### Which of the crystals of space group I-42m has the wanted minimum direct gap

Goal: a minimum direct gap of 1.63 eV, within 0.10 eV, among 12 crystals of space group I-42m. The minimum direct gap comes from MVS calculations in VASP, one candidate at a time. The structures used here come from earlier relaxations with r2SCAN. Each candidate's mean atomic mass is already available and appears in the table below.

| candidate | mean atomic mass (u) |
|---|---|
| GaTlCu2S4 | 66.2 |
| Be2InCuS4 | 40.6 |
| GaInAg2S4 | 66.1 |
| Be2GaCuS4 | 34.9 |
| AlGaAg2S4 | 55.1 |
| GaCu2BS4 | 42.0 |
| AlGaCu2S4 | 44.0 |
| Be2AlCuS4 | 29.6 |
| Cu2HgSnSe4 | 95.3 |
| ScGaCu2S4 | 46.3 |
| ScGaAg2S4 | 57.3 |
| GaAg2BiS4 | 77.8 |

For crystals of space group I-42m, those whose mean atomic mass is higher have mostly had a minimum direct gap that is smaller, according to earlier results. That guides which candidate comes next.

1. First candidate: GaAg2BiS4, with a minimum direct gap of 1.48 eV.
2. The value falls short, so I move to GaTlCu2S4, where the mean atomic mass is lower (66.2 u). It gives 0.30 eV.
3. Against the tendency, GaTlCu2S4 moved the value away from the target. Mean atomic mass is clearly not all that counts. I continue. Since the value is too low, a lower mean atomic mass is needed. Be2GaCuS4 has 34.9 u and gives 2.97 eV.
4. The last two results, on a straight line, call for a mean atomic mass near 50.6 u. ScGaCu2S4 comes closest with 46.3 u and gives 1.60 eV.

That matches the target of 1.63 eV, and the search stops after four runs.